# Minimum direct gap of ScGaIn2N4 (P3m1) as a function of pressure

This experiment determines, with rSCAN in GPAW, the pressure at which ScGaIn2N4 (P3m1) has a minimum direct gap within 0.010 eV of 1.339 eV. Geometries were taken from a prior relaxation with PBE. Only the settings 0, 2.5, 5, 7.5 and 10 GPa are available for the calculations.

First setting: 0 GPa. Result: 1.157 eV. Since the result at the extreme setting was already too low, the search continues on the one remaining side with 2.5 GPa, which gives 1.224 eV.

A straight line through the last two runs reaches the target at about 6.8 GPa. The nearest available setting is 7.5 GPa, which gives 1.340 eV. This is within the tolerance, and the search ends.